Our aim is a maximum zone-centre phonon frequency without LO shift of 1058.22 cm⁻¹ for SiC (P-6m2), within 3.00 cm⁻¹, by choosing the biaxial strain in the (0001) plane. We find the right setting through LDA calculations done with VASP. Only the following settings can be computed: -1.5, -1, -0.5 and 0 %.

The first run, at 0 %, gives 1020.19 cm⁻¹.

Since the first run sat at an extreme setting and gave too low a value, only one direction is left to search. The next run used −0.5 %. It gave 1039.92 cm⁻¹.

A linear estimate from the last two runs points to about −0.96 %. The nearest setting we can use is −1 %, and it gives 1060.00 cm⁻¹.

The result is within the tolerance of the target value, so no further runs are needed. In total the search took three runs.